At what share of W replaced by Mo does the mean nearest-neighbour distance of WS2 (single layer) reach 2.3813 Å, within 0.0004 Å? We answer this with Stillinger-Weber calculations in LAMMPS. Only a fixed set of settings can be run: 0, 25, 50, 75 and 100 %.

Our first setting is 75 %. It gives 2.3825 Å.
That is too high. One run does not tell us which way to go, so we try a second setting, 100 %. It gives 2.3812 Å.
That is within the tolerance, so the search stops here.
To hit exactly 2.3813 Å, interpolation between the runs suggests about 98.1 %.